The target is a volume per atom of 9.52 Å³ for Li2GeTeO6 (R3), with a tolerance of 0.02 Å³. The setting to be varied is the biaxial strain in the (0001) plane. All runs use LAK in VASP. The choice of setting is limited. A run can be made at -1, 0, +1 and +2 % only.

The first run, at +2 %, gives 9.80 Å³.

So far the result is too high. It is known that stretching a crystal usually gives it more volume. The search therefore moves to 0 %. The value there is 9.53 Å³. With 9.53 Å³ at 0 %, the target is met. The search is finished after two runs.